Search over biaxial strain in the (001) plane for a target minimum direct gap of SiC (zinc blende)

The aim was to find the biaxial strain in the (001) plane at which the minimum direct gap of SiC (zinc blende) reached 5.77 eV, within 0.01 eV. Each run was an HSE06@PBE calculation in GPAW 26.7.0. The crystal structures had been relaxed with PBEsol before these calculations. Runs were possible only at 0, +1.5, +3 and +4.5 %.

At +4.5 %, the first result was 5.59 eV. Because the first run had already used an extreme setting and its value was too low, the search could only move in one direction. The next run used +3 %, which gave 5.65 eV.

From the last two runs, a linear estimate placed the target near 0.0 %. The closest setting that could be used was 0 %, where the value was 5.77 eV. The result matched the target of 5.77 eV within the tolerance, and no further runs were made.